The task is to find the number of layers at which HgI2 (P4_2/nmc) has a minimum direct gap of 1.909 eV, to within 0.030 eV. The calculations use r2SCAN+D3(BJ) in GPAW. The runs were limited to 1, 2, 3 and 5 layers, and any answer has to be chosen from among these settings.

A first calculation at 1 layer yields 2.302 eV.

The search began at one boundary of the settings, where the value proved too high. Moving to the only side left, it tries 2 layers and finds 1.910 eV.

This is within the tolerance, so the search ends here.